One candidate at a time, the minimum direct gap of 9 crystals of two elements is calculated with HISS in the unnamed plane-wave code until one lies within 0.10 eV of 4.10 eV. Before these calculations, all structures were relaxed with r2SCAN+rVV10.

Already known for all candidates, the mean atomic mass is listed below.

| candidate | structure | mean atomic mass (u) |
|---|---|---|
| PbO | P6_3mc | 111.60 |
| PbO | P4/nmm | 111.60 |
| NiO2 | CdI2 type | 30.23 |
| MoO3 | P2_1/m | 35.99 |
| CS2 | rutile | 25.38 |
| PbSe | P4/nmm | 143.09 |
| Se2C | Pa-3 | 56.65 |
| CS2 | Pa-3 | 25.38 |
| Te2C | Pa-3 | 89.07 |

For crystals of two elements, earlier results point to a link: a higher mean atomic mass usually comes with a smaller minimum direct gap. The search uses this as a guide. For PbSe, the first candidate, the minimum direct gap comes out as 1.19 eV. The value lies below the target, so the search turns to a lower mean atomic mass and takes NiO2, at 30.23 u. This gives 3.27 eV. Too low. Next comes CS2 (rutile), whose mean atomic mass is lower, at 25.38 u, and its result is 4.15 eV. With this result, the crystal sought has been found.